### Finding a crystal with a given maximum atomic spin moment among crystals of space group R3m

The goal is a maximum atomic spin moment of 4.61 μB, within 0.10 μB, among 11 crystals of space group R3m. Each candidate is calculated in turn, using PBE in CP2K 2026.2. The table below lists the density of states near the Fermi level for each candidate, as known from earlier calculations.

| candidate | DOS within 0.2 eV of the Fermi level (states/eV per atom) |
|---|---|
| Mn2NiAuAs2 | 0.22 |
| Mn2NiAuSb2 | 0.21 |
| FeAgSO | 0.56 |
| HfCrCN | 0.36 |
| Mn2CoCuSb2 | 0.29 |
| CoNi3N | 1.08 |
| Mn2NiAuBi2 | 0.21 |
| CrCd2FePt2 | 0.72 |
| MnCrCd2Pt2 | 0.54 |
| Al2CoCu2 | 0.62 |
| CrCuAsI | 0.18 |

Guiding the search is a trend seen earlier in crystals of space group R3m, whose members with a higher density of states near the Fermi level mostly show a smaller maximum atomic spin moment. First up is Mn2NiAuBi2: 4.73 μB. Above target, so we choose a higher density of states near the Fermi level. Mn2NiAuAs2 (0.22 states/eV per atom) gives 4.62 μB. Here the search ends, since this is the crystal that was looked for.